Suppose we need a Fermi velocity of 6.1 ×10⁵ m/s, within 0.1 ×10⁵ m/s, and have 9 crystals of space group R-3m to choose from. Using rSCAN in VASP 6.6.1, we calculate the Fermi velocity of one candidate after another.

Each candidate's mean atomic mass is already available:

```
candidate,mean atomic mass (u)
TaCrC2,64.24
CrMoC2,42.99
MgSiAs2,50.56
NiCu,61.12
AgSbTe2,121.21
IrMo,144.09
Ba2N,96.22
HgPbTe2,165.75
W3Mo,161.87
```

Earlier results show a rule for crystals of space group R-3m: if the mean atomic mass is higher, the Fermi velocity is mostly higher too. The choice follows this rule. The first candidate is W3Mo, with a Fermi velocity of 8.3 ×10⁵ m/s. The result is above the target, so we move to a lower mean atomic mass. The crystal Ba2N, at 96.22 u, gives 3.1 ×10⁵ m/s. Fitting a straight line to the last two points suggests a mean atomic mass of about 134.09 u. The candidate closest to that is IrMo (144.09 u): 6.6 ×10⁵ m/s. Since the value is too high, the next candidate has a lower mean atomic mass: AgSbTe2 with 121.21 u, giving 6.1 ×10⁵ m/s. So this is the crystal we wanted, found after four runs.